Here the question is which crystal among 13 crystals with the antifluorite structure reaches a Debye temperature of 279 K, within 20 K. We calculate the Debye temperature candidate by candidate with PET-MAD-S 1.6 in UPET.

The following table shows the known mean atomic mass of all candidates.

| candidate | mean atomic mass (u) |
|---|---|
| Zn2Sn | 83.16 |
| Mg2Si | 25.56 |
| Mg2Ge | 40.41 |
| Zn2C | 47.59 |
| Al2Au | 83.64 |
| Ga2Au | 112.14 |
| Ga2Pt | 111.51 |
| Zn2Si | 52.95 |
| Al2Pd | 53.46 |
| Al2Cu | 39.17 |
| Mg2C | 20.21 |
| Zn2Ge | 67.80 |
| In2Pt | 141.57 |

Among crystals with the antifluorite structure, earlier results show that the Debye temperature is mostly lower when the mean atomic mass is higher, which gives us a sensible order in which to test the candidates.

We start with In2Pt, whose Debye temperature comes out as 172 K.

Because the value is below the target, we look for a lower mean atomic mass and take Ga2Au (112.14 u). Its result is 175 K.

Since we are below the target, the next candidate should have a lower mean atomic mass. We choose Al2Au, whose mean atomic mass is 83.64 u, and get 286 K.

With this result the search is over, because this crystal is the one being sought.